This search covers 10 films that contain yttrium. The target is an ionisation energy of 3.88 eV, within 0.05 eV, and each candidate gets its own HSE06 run in VASP 6.6.1. The relaxed structures come from PBE. Earlier calculations provide the following values of band gap for the candidates.

| candidate | crystal structure | film | band gap (eV) |
|---|---|---|---|
| YSc2InN4(110) | – | 10 Å, In at the surface | 1.0 |
| YAl3N4(11-20) | P3m1 | 4.9 Å | 2.6 |
| La2YSc2InN6(010) | – | 7 Å, La at the surface | 1.1 |
| LuY2Ni3Sb3(11-20) | P3m1 | 9.0 Å | 0.5 |
| YPb2BiP2S2(110) | – | 12 Å, Bi at the surface | 0.2 |
| Y3Sc2InN6(010) | – | 7 Å, Y at the surface | 1.9 |
| YTaO4(100) | I-4m2 | 6.0 Å | 3.0 |
| YScInN3(110) | – | 10 Å, Y at the surface | 1.6 |
| YSc2AlN4(010) | C2/m | 8.0 Å | 1.8 |
| Y2O3(0001) | R-3c | 5.1 Å | 3.1 |

In films that contain yttrium, a higher ionisation energy mostly goes with a larger band gap, according to earlier results. This guides the search.

The search begins with La2YSc2InN6(010). The result is 2.56 eV. Too low. Next is YAl3N4(11-20), whose band gap is larger, at 2.6 eV. The result is 4.95 eV. A straight line through the last two results puts the target at a band gap of about 1.9 eV. Of the remaining crystals, Y3Sc2InN6(010) comes nearest (1.9 eV). It gives 3.94 eV. Fitting a straight line to the last two results points to about 1.9 eV in band gap. Among those left, YSc2AlN4(010) is nearest with 1.8 eV. Its result is 3.90 eV. The result meets the target of 3.88 eV, so this is our crystal.